The aim is to find, among 14 crystals of four elements, one with a mean nearest-neighbour distance of 1.833 Å, within a tolerance of 0.020 Å. The calculations use PBEsol in GPAW and are done one candidate at a time.

Each candidate's mean atomic mass is known in advance and appears in the table below.

```
candidate,structure,mean atomic mass (u)
GaInCu2S4,I-4,55.0
ZnSiB2C,Pmn2_1,25.4
Sr2ZrHfN4,C2/m,62.6
Sr2MgMoO6,Fm-3m,39.1
Sc2ZrHf5N2,Amm2,110.2
Si4Ge6SnPb,C222,72.8
KCu6AgO4,R-3m,49.4
Ta4WCN4,P3m1,97.6
Pb2TeSeO6,Pm,71.7
Li2TaSbO6,R-3,41.3
FeTeO4F,C2/c,38.1
BaCaTi2O6,Imm2,36.9
K2InAgF6,Fm-3m,41.5
Si2GeSnC2,Imm2,45.3
```

Among crystals of four elements, a higher mean atomic mass has mostly gone with a larger mean nearest-neighbour distance in earlier results. We use this to pick the next candidate.

The search begins with Si2GeSnC2, and the result is 2.044 Å.

The result lies above the target, so the search moves to a lower mean atomic mass. ZnSiB2C, at 25.4 u, gives 1.839 Å.

This crystal is the one the search was for. It took two runs to find it.